The goal is a lattice parameter a of 4.1634 Å for TiN (rock salt), within 0.0050 Å. We vary the share of Ti replaced by Cr and calculate with PBEsol in the unnamed plane-wave code. Calculations are available only at 0, 25, 50 and 75 %.

At 25 %, the result is 4.1742 Å. The result is too high. To find the direction, we run at 0 % and obtain 4.2042 Å.

The direction was wrong. So we turn back and run at 50 %. It gives 4.1483 Å. Results for 25 % and 50 % enclose the target of 4.1634 Å. These settings are neighbours, and both miss the tolerance. The best result is 4.1742 Å, for 25 %. Interpolating linearly gives an estimate of about 35 %.

The runs are summarized below in the order performed.

```
share replaced (%)	a (Å)
25	4.1742
0	4.2042
50	4.1483
```